The search seeks, among 15 crystals of space group I-4 that contain nitrogen, one with a band gap of 2.23 eV to within 0.09 eV, calculating each candidate in turn with PBEsol in VASP.

From earlier calculations, the candidates have the following volumes per atom.

```
candidate  volume per atom (Å³)
HfSi4GeN8                10.702
YAlIn2N4                 14.578
HfSi5N8                  10.472
ScZn2PN4                 11.255
ZrSi5N8                  10.529
YScGa2N4                 13.497
Si5GeN8                   9.878
Na2SbPN4                 13.033
ScAl2InN4                12.458
Zn2InPN4                 11.489
TiSi5N8                  10.083
Li8PH2N                  11.750
MgGa2GeN4                11.523
LiH2N                     7.650
Si2GeSnN4                12.553
```

Candidates are selected according to a trend among crystals of space group I-4 that contain nitrogen: earlier results show that a larger volume per atom mostly goes with a smaller band gap.

For YAlIn2N4, the first candidate, the band gap comes out as 1.17 eV.

Since the value is too low, Si2GeSnN4 follows, with its smaller volume per atom of 12.553 Å³. The result is 0.00 eV.

Against the rule of thumb, Si2GeSnN4 lies further from the target, a sign that volume per atom is not all that counts. Since the value is too low, Si5GeN8 follows, with its smaller volume per atom of 9.878 Å³. The result is 3.57 eV.

The last two results, joined by a straight line, point to a volume per atom near 10.882 Å³. Among those left, HfSi4GeN8 at 10.702 Å³ is closest, and it gives 2.49 eV.

From the last two results, a linear estimate gives a volume per atom of about 10.900 Å³. The closest candidate left is ScZn2PN4 (11.255 Å³), which gives 2.17 eV.

The search ends here, as this crystal fulfils the requirement.